## Formation energy across crystals of space group R-3m: a targeted search

Aim: to find which of 9 crystals of space group R-3m has a formation energy of -0.4402 eV/atom, within 0.0400 eV/atom. The formation energy is calculated with LDA in SIESTA 5.4.2, one candidate at a time.

Values of mean nearest-neighbour distance from earlier calculations are given for all candidates in the table below.

```
candidate   mean nearest-neighbour distance (Å)
Ti2Nb2MoC5                                2.167
NaSn2As2                                  2.755
InCuO2                                    1.896
Fe2SeO                                    2.198
InAuO2                                    2.066
InAgO2                                    2.078
MgZnSe2                                   2.656
AuIrTe2                                   2.607
ZrHfO4                                    2.160
```

Within crystals of space group R-3m, the mean nearest-neighbour distance and the formation energy have so far tended to rise together, those with a larger mean nearest-neighbour distance mostly having a higher formation energy. This informs the selection. The first candidate is Ti2Nb2MoC5, and its formation energy comes out at -0.6697 eV/atom. This is too low, so a crystal with a larger mean nearest-neighbour distance is taken next: Fe2SeO, with 2.198 Å. It gives -0.4461 eV/atom. That identifies the crystal in question, and the search stops here.